My question here is which of 16 crystals of space group P31m reaches a lattice parameter c of 5.81 Å, with a tolerance of 0.08 Å. I answered it by calculating candidates one after another with LDA in GPAW. I list here the mean atomic mass of the candidates, a quantity already available for all of them.

| candidate | mean atomic mass (u) |
|---|---|
| Ge2SnSe3S3 | 66 |
| AlGa5N6 | 38 |
| Al5BP6 | 28 |
| GeSn5C6 | 62 |
| Hf3TiSi2C6 | 59 |
| Mg3ICl5 | 42 |
| Cd2Hg3PbSe3S3 | 114 |
| SiGe5C6 | 39 |
| Al5GaP2N4 | 27 |
| Zn3SiGe2C3S3 | 42 |
| Si5GeC6 | 24 |
| B6AsP2N3 | 20 |
| Al6As5N | 46 |
| CdHg3Pb2Se3S3 | 122 |
| AlIn2B3N6 | 31 |
| PtBi2 | 204 |

My choice is guided by earlier results for crystals of space group P31m, in which those with a higher mean atomic mass mostly also show a larger lattice parameter c.

A first calculation, for Hf3TiSi2C6, gives 4.77 Å.

This is too low, so I turned to a crystal with a higher mean atomic mass: CdHg3Pb2Se3S3, whose mean atomic mass is 122 u. It gives 6.85 Å.

Too high. The next choice is therefore GeSn5C6, with a lower mean atomic mass of 62 u. Its result is 5.68 Å.

From the last two results, a linear estimate gives a mean atomic mass of about 69 u for the target. The candidate left with the closest mean atomic mass is Ge2SnSe3S3 (66 u), and it gives 5.82 Å.

This crystal is the one sought, and four runs were enough to find it.